The strain normal to the plane of CsPbCl3 (cubic perovskite) is to be brought to -0.24 %, within 0.03 %, by choosing the biaxial strain in the (001) plane. Each run is a vdW-DF-C09 calculation in SIESTA 5.4.2. Restrict the search to -1, -0.5, +0.5 and +1 %, since these are the only settings at which runs can be carried out.

The first run, at -0.5 %, gives 0.12 %.
At present the value is too high. It is known that a crystal that is stretched in a plane usually gets thinner across it, so the search moves to +1 %. This gives -0.24 %.
The result agrees with the target of -0.24 % within the tolerance, so no further runs are needed.